We want to find the strain along [010] under uniaxial stress at which Nb2O5 (C2/c) has a uniaxial stress of 2.277 GPa, with a tolerance of 0.200 GPa. To do this, we run PBEsol calculations in the unnamed plane-wave code at several settings. Runs were not possible at arbitrary settings. We could use -1.6, -0.8, +0.8 and +1.6 % and no others.

The first run, at -1.6 %, gives -2.349 GPa. The result so far is too low. Since more stretching needs more tensile stress, the next setting should lie on the side that corrects this, so we ran -0.8 %, which gave -1.178 GPa. A straight line through the last two runs reaches the target at about +1.56 %. The nearest available setting is +1.6 %, which gives 2.343 GPa. This meets the target: at +1.6 %, the value is 2.343 GPa. The search took three runs.